This search goes through 10 crystals of space group P3m1 to find one with a Debye temperature of 285 K within 9 K. Candidates are calculated one by one using SevenNet-l3i5 in SevenNet.

From earlier calculations we already know the mean nearest-neighbour distance of every candidate. The values are collected here:

| candidate | mean nearest-neighbour distance (Å) |
|---|---|
| Si2Ge3Sn | 2.465 |
| Hg4TeSe3 | 2.736 |
| NiCu2AuSn4 | 2.615 |
| Ga2SbAs | 2.540 |
| PtSi5SnC5 | 1.940 |
| CdSnN2 | 2.120 |
| ZrNbC | 2.238 |
| Ga2InSbAs2 | 2.558 |
| Ga3AsPN | 2.201 |
| Sr4Li4Al3Sn | 3.114 |

For crystals of space group P3m1, earlier results suggest that the mean nearest-neighbour distance and the Debye temperature move in opposite directions: a larger mean nearest-neighbour distance mostly means a lower Debye temperature. The choice of candidate follows this rule.

1. For Ga3AsPN, the first crystal we try, the result is 318 K.
2. We are above the target. The next crystal, ZrNbC, has a larger mean nearest-neighbour distance (2.238 Å) and gives 405 K.
3. The result for ZrNbC breaks the rule of thumb, a reminder that the mean nearest-neighbour distance is not the only factor. The search continues. We are above the target. The next crystal, Ga2InSbAs2, has a larger mean nearest-neighbour distance (2.558 Å) and gives 221 K.
4. The last two results give a linear estimate of about 2.447 Å for the mean nearest-neighbour distance. Of the crystals still left, Si2Ge3Sn is closest at 2.465 Å. Its result is 290 K.

This crystal meets the target of 285 K within the tolerance, so we stop after four runs.